## Adjusting pressure to reach a target maximum zone-centre phonon frequency without LO shift for AlGaSbAs (R3m)

At which pressure does the maximum zone-centre phonon frequency without LO shift of AlGaSbAs (R3m) reach 325 cm⁻¹, within 1 cm⁻¹? I answer this with PBE calculations in CP2K. The workflow only runs at a fixed set of settings, so I can choose among 0, 1, 2 and 3 GPa and no other values.

The first run, at 0 GPa, gives 312 cm⁻¹. Run one was made at the extreme setting and fell short of the target. With the remaining settings all on one side, 1 GPa came next. Its result was 320 cm⁻¹. From the last two runs, a linear estimate gives roughly 1.6 GPa. I use 2 GPa, as close as the settings allow, and get 325 cm⁻¹. This result is close enough to the target of 325 cm⁻¹, and I end the search after three runs.